At what strain along [100] under uniaxial stress does the volume per atom of TaMo3Se2S6 (Imm2) come to 18.327 Å³, within 0.020 Å³? To find out, calculations were run with PBE+D3(BJ) in the unnamed plane-wave code. Calculations are available only at the settings -2, -1, 0, +1 and +2 %.

At 0 %, the first calculation yields 18.196 Å³. At this stage the value was too low. It is known that stretching a crystal usually gives it more volume. The search therefore turned to +1 %, and the result was 18.314 Å³. With 18.314 Å³ at +1 %, the target of 18.327 Å³ is reached, and the search is complete after two runs.